Looking for the biaxial strain in the (001) plane that gives Sr2HfSnO6 (I4/m) the wanted density

This search looks for the biaxial strain in the (001) plane that brings the density of Sr2HfSnO6 (I4/m) to 6.97 g/cm³ (tolerance 0.03 g/cm³). Calculations use PBEsol in VASP 6.6.1. The available settings are limited to -3, -1.5, 0, +1.5 and +3 %, and the answer must be sought among these.

The first run, at 0 %, gives 7.07 g/cm³. With the value too high and knowing that stretching a crystal usually lowers its density, we step over to +3 %. That run gives 6.78 g/cm³. From a straight line through the two latest results, the target should be near +1.0 %. At +1.5 %, the closest option, the result is 6.92 g/cm³. The target of 6.97 g/cm³ falls between the results for 0 % and +1.5 %, two neighbouring settings, but neither is within the tolerance. The closest is +1.5 %, at 6.92 g/cm³. A straight line between the two results reaches 6.97 g/cm³ at about +1.0 %.